Finding the biaxial strain in the (001) plane that gives Al3In2CuO8 (Cm) a wanted mean nearest-neighbour distance

At which biaxial strain in the (001) plane does the mean nearest-neighbour distance of Al3In2CuO8 (Cm) reach 1.907 Å, within 0.001 Å? To answer this, calculations with PBE in the unnamed plane-wave code are run at several settings. The calculations, however, can only be carried out at -1.6, -0.8, 0, +0.8 and +1.6 %, and at no other settings.

Starting at 0 %, we obtain 1.902 Å.
The result up to this point is too low. It is known that stretching a crystal usually moves its atoms apart, so the setting has to be shifted accordingly, and with +0.8 % the calculation gives 1.907 Å.
The run at +0.8 % gives 1.907 Å, which meets the target of 1.907 Å. In total, two runs were needed.